## The density of FeNi6Pt (Fm-3m) as a function of biaxial strain in the (111) plane

The question addressed here is at which biaxial strain in the (111) plane the density of FeNi6Pt (Fm-3m) equals 11.40 g/cm³ to within 0.03 g/cm³. Calculations with EAM in LAMMPS 22 Jul 2025 are used to answer it. The available runs are restricted to the settings -2, -1, 0, +1 and +2 %.

At +1 %, the first run yields 11.16 g/cm³.

As the current value is too low and stretching a crystal usually lowers its density, the search moves to 0 %. The result there is 11.31 g/cm³.

A straight line through the last two runs reaches the target at about -0.6 %. The nearest available setting is -1 %, which gives 11.46 g/cm³.

Neither -1 % nor 0 %, which are neighbours among the available settings, gives a result within the tolerance, although the target of 11.40 g/cm³ lies between them. The nearest is -1 % with 11.46 g/cm³. Interpolating linearly, the target would be reached at about -0.6 %.